The question is which of 12 crystals of four elements has a mean nearest-neighbour distance of 2.4284 Å, within 0.0300 Å. The mean nearest-neighbour distance is calculated with PET-OMAD-S in UPET, one candidate at a time.

The mean atomic mass of each candidate is already known and is listed in the following table.

| candidate | structure | mean atomic mass (u) |
|---|---|---|
| Y3In2BN6 | P4mm | 49 |
| Zr2HfTi3N6 | C2/m | 49 |
| NaLiCrO4 | Cmcm | 21 |
| Ga3InAs2P2 | Pm | 67 |
| YSc2InN4 | I4/mmm | 44 |
| Ca2MgCd3Sb4 | Cm | 93 |
| YZn3As2P | P-6m2 | 67 |
| Pt2Sn2SeS7 | Cm | 78 |
| BaCaZr2O6 | Amm2 | 46 |
| Ca2TiSiO6 | Fm-3m | 25 |
| Hg6Sn2TeSe7 | Pm | 133 |
| Ti2FeRuO6 | R3 | 35 |

The choice was guided by earlier results for crystals of four elements, in which a higher mean atomic mass usually accompanied a larger mean nearest-neighbour distance.

A calculation for Ti2FeRuO6, the first candidate, yields 1.9369 Å.

Since the value falls short of the target, the next candidate is Ca2MgCd3Sb4, whose mean atomic mass is higher at 93 u. Its result is 2.9173 Å.

Since the value exceeds the target, the next candidate is Y3In2BN6, whose mean atomic mass is lower at 49 u. Its result is 2.0009 Å.

The value being too low, the search turns to Pt2Sn2SeS7, which has a higher mean atomic mass (78 u). Its calculated value is 2.4197 Å.

This crystal is therefore the one that was sought, and the search ended there.